In this protocol the band gap of 11 crystals that contain bromine is calculated one crystal after the other with LDA in VASP until one of them reaches 2.2 eV within 0.1 eV.

The starting point is the formation energy of the candidates, taken from earlier calculations and given in the following table.

```
candidate	structure	formation energy (eV/atom)
CsBa2PBr2	P-6m2	-1.746
SnH5CIBr2N2	Pm	-0.629
VCu2BrN2	P-6m2	-0.273
Cu2IBr3	P-6m2	-0.402
Mg2PbBiBr3	P4/mmm	-0.924
Ba2CuBrO2	R-3m	-2.274
Ca4SiI2Br2	P-42m	-1.303
Mg4GeBr4	P-43m	-0.923
CsPbBr3	I4/mcm	-1.537
Cr2Ag6BrClO8	P4mm	-1.093
Zn2AsBr	P3m1	-0.378
```

The choice of candidate follows a trend seen in earlier results for crystals that contain bromine: where the formation energy is higher, the band gap is mostly smaller.

The first candidate is Cu2IBr3, for which the band gap comes out as 0.0 eV. Since the result lies below the target, we turn to a crystal with a lower formation energy, namely Ba2CuBrO2 at -2.274 eV/atom. It gives 2.2 eV. With this value inside the tolerance, the crystal sought has been found, and the search ends after two runs.